Screening crystals of the CdI2 type that contain ruthenium for a target volume per atom

Candidates come from a set of 8 crystals of the CdI2 type that contain ruthenium, and PBE calculations in GPAW give the volume per atom of each in turn until one reaches 13.0 Å³, within 0.1 Å³.

The following table gives the mean atomic mass of the candidates, known before the search.

| candidate | mean atomic mass (u) |
|---|---|
| CoRu2 | 87.0 |
| PtRu2 | 132.4 |
| Pt2Ru | 163.7 |
| NiRu2 | 86.9 |
| Ir2Ru | 161.8 |
| IrRu2 | 131.5 |
| CuRu2 | 88.6 |
| Co2Ru | 73.0 |

For crystals of the CdI2 type that contain ruthenium, earlier results indicate that the mean atomic mass and the volume per atom mostly rise together. The search therefore picks candidates by their mean atomic mass.

For the first candidate, PtRu2, the calculation yields a volume per atom of 14.4 Å³. Since the value is too high, the next choice is Co2Ru, with a lower mean atomic mass of 73.0 u. The calculation returns 12.1 Å³. A straight line through the last two results puts the target at a mean atomic mass of about 96.2 u. Of the remaining candidates, CuRu2 comes nearest (88.6 u) and gives 13.5 Å³. A linear estimate from the last two results points to a mean atomic mass near 83.0 u. The closest remaining candidate is NiRu2, at 86.9 u, and it yields 13.0 Å³. This meets the target of 13.0 Å³, and the search stops after four runs.